## Which of the crystals of space group P-43m that contain germanium has the wanted Young's modulus

Which of 12 crystals of space group P-43m that contain germanium has a Young's modulus of 135.4 GPa, within 4.0 GPa? We calculate the Young's modulus for one candidate at a time, using PET-MAD-S 1.6 in UPET.

We already have the volume per atom for each candidate from earlier calculations. Here they are.

```
candidate    volume per atom (Å³)
Si3Ge5                      21.76
Hf4PdPt3Ge4                 19.06
SiGe7                       22.54
SiGe4Pb3                    29.18
Si4Ge3C                     17.98
Zr4PdPt3Ge4                 19.58
Ti4PdPt3Ge4                 17.47
GeSn4C3                     18.83
Ti4GeC3                     15.23
SiGe4Sn3                    26.85
Ge3Sn4C                     25.12
Ta3SiGe4                    24.04
```

For crystals of space group P-43m that contain germanium, earlier results show that the volume per atom and the Young's modulus mostly move in opposite ways. So a larger volume per atom points to a lower Young's modulus. I chose candidates with this in mind.

1. Our first candidate is SiGe4Sn3, with a calculated Young's modulus of 74.4 GPa.
2. The result is below the target. The next candidate should have a smaller volume per atom. We choose Si3Ge5, at 21.76 Å³. It gives 112.3 GPa.
3. A linear estimate from the last two results gives a volume per atom of about 18.66 Å³. GeSn4C3 is the closest of the remaining candidates, with 18.83 Å³. It gives 132.5 GPa.

It meets the target within the tolerance. The search needed three runs to find this crystal.